# K4CdAs2 (R-3m): setting the band gap by pressure

Sought here is the pressure that gives K4CdAs2 (R-3m) a band gap of 1.05 eV within 0.02 eV. The values come from PBEsol in GPAW 26.7.0. Sampling is restricted to 0, 2, 4 and 6 GPa, with nothing in between.

At 2 GPa, the first run gives 0.83 eV. One point cannot show which way raises the value, so a second run is made at 0 GPa: 0.66 eV.

From the last two results, a straight line suggests roughly 4.6 GPa. The nearest choice is 4 GPa, which gives 0.96 eV. Following a straight line through the last two runs leads to about 5.2 GPa. At 6 GPa, nearest to that, the result is 1.06 eV. The target of 1.05 eV is met within the tolerance, and the search is complete after four runs.